Goal: pick, from 10 crystals that contain titanium, a crystal with a band gap of 1.7 eV within 0.1 eV. The band gap comes from PBE runs in the unnamed plane-wave code, one candidate at a time. The table below lists the mean nearest-neighbour distance of each candidate from earlier calculations.

| candidate | structure | mean nearest-neighbour distance (Å) |
|---|---|---|
| Ti2Pb2SO5 | Amm2 | 2.050 |
| HfTi2Nb3N6 | Pmm2 | 2.170 |
| TiCoAs | half-Heusler | 2.428 |
| TiN | rock salt | 2.123 |
| TiBeCo2 | Heusler | 2.419 |
| Sr3Ti2SnO9 | P4/mmm | 2.137 |
| La4Ti3O12 | R-3 | 2.029 |
| Ti6AgAu | Fm-3m | 2.888 |
| Ti2InNi2P | R3m | 2.383 |
| Ti2SeS | Imm2 | 2.528 |

Earlier results for crystals that contain titanium show that a larger mean nearest-neighbour distance mostly goes with a smaller band gap. This guides the choice of the next candidate.

Starting with TiN, we obtain 0.0 eV. Too low. The next choice is La4Ti3O12, with a smaller mean nearest-neighbour distance of 2.029 Å, and it returns 3.0 eV. The linear estimate from the last two results points to a mean nearest-neighbour distance near 2.070 Å. We take Ti2Pb2SO5 (2.050 Å), the nearest of those left, and get 1.7 eV. This crystal meets the target of 1.7 eV, so the search ends after three runs.